The question is which of 12 crystals that contain zinc has a band gap of 0.953 eV, within 0.200 eV. The band gap is calculated for one candidate at a time with HSE06@PBE in GPAW. Structures used here come from an earlier relaxation with r2SCAN. The table below lists the mean atomic mass, already known, for each candidate.

| candidate | structure | mean atomic mass (u) |
|---|---|---|
| Zn2SeS | P-4m2 | 60.4 |
| CaMg2ZnCd2S6 | Cm | 47.6 |
| Zn3Se2S | I-4m2 | 64.4 |
| ZnCdHgTe3 | Imm2 | 126.9 |
| Zn2CdHg2PbS6 | P1 | 87.0 |
| Zn2Al3GaO8 | Cm | 29.2 |
| ZnCdSe2 | Pmc2_1 | 83.9 |
| ZnCd5Te6 | P31m | 116.1 |
| ZnBe2H6 | C222 | 9.9 |
| Zn2BeF6 | C222 | 28.2 |
| K6ZnTe4 | P6_3mc | 73.7 |
| Mg3Zn2Cd3S8 | C2/m | 49.8 |

Among crystals that contain zinc, a higher mean atomic mass has mostly gone with a smaller band gap in earlier results. The choice of candidates follows this trend.

For CaMg2ZnCd2S6, the first candidate, the band gap comes out as 3.095 eV. With the result too high, ZnCdSe2 is chosen for its higher mean atomic mass of 83.9 u. It yields 1.711 eV. From a linear estimate through the last two results, the target lies near a mean atomic mass of 103.8 u. The closest remaining candidate is ZnCd5Te6, at 116.1 u, which gives 1.459 eV. Too high. Next comes ZnCdHgTe3, whose mean atomic mass is higher, at 126.9 u, and its result is 0.963 eV. That value lies close enough to 0.953 eV, and this crystal ends the search after four runs.